The volume per atom of GaInSeS (P-6m2) and the biaxial strain in the (0001) plane needed to reach a given value

Using PBE+D3(BJ) in VASP, we search for the biaxial strain in the (0001) plane at which the volume per atom of GaInSeS (P-6m2) equals 25.429 Å³ to within 0.070 Å³. In answering this, we are restricted to the settings at which a run can be made, namely -2, -1, 0, +1 and +2 %.

We begin at 0 %, where the calculation yields 25.095 Å³. To correct a value that is too low, we use the fact that stretching a crystal usually gives it more volume. It points to +2 % as the next setting, for which we find 25.759 Å³. Fitting a straight line to the last two points, we expect the target at about +1.0 %, so the next run is at +1 %, the nearest available setting. It yields 25.432 Å³. The result therefore lies close enough to the target of 25.429 Å³, and we stop after three runs.